## Search among crystals of three elements for a given transverse speed of sound

13 crystals of three elements. Looking for a transverse speed of sound of 2.26 km/s (within 0.10 km/s). One calculation per candidate, PBEsol in the unnamed plane-wave code.

Table of candidates with their known mean atomic mass:

| candidate | mean atomic mass (u) |
|---|---|
| Mg3InC (Pm-3m) | 40 |
| Nb2AlN (P6_3/mmc) | 57 |
| Ge2CO6 (C2) | 28 |
| CuIrW2 (Pmm2) | 156 |
| AgPtW2 (Pmm2) | 168 |
| SnSiO4 (P-42_1m) | 35 |
| NiPt2Sn (P4/mmm) | 142 |
| Al2RhIr (P3m1) | 87 |
| BaAl3Cu (I4mm) | 56 |
| TiSiC (Cmmm) | 29 |
| ZrSi2N3 (P-3m1) | 32 |
| AlCd2Cu5 (I4/mmm) | 71 |
| LuWO4 (Cmmm) | 70 |

We pick using a trend seen before in crystals of three elements. Those with a higher mean atomic mass mostly have a lower transverse speed of sound. The trend is not assumed beyond crystals of three elements.

Started with TiSiC. Got 3.03 km/s.

Too high. Next comes LuWO4, whose mean atomic mass is higher at 70 u. Its result is 2.84 km/s.

Over target, so higher mean atomic mass next. Candidate Al2RhIr, mean atomic mass 87 u. Result: 2.52 km/s.

The value is too high. With a higher mean atomic mass of 142 u, NiPt2Sn is next and gives 2.27 km/s.

This is the one. We stop here.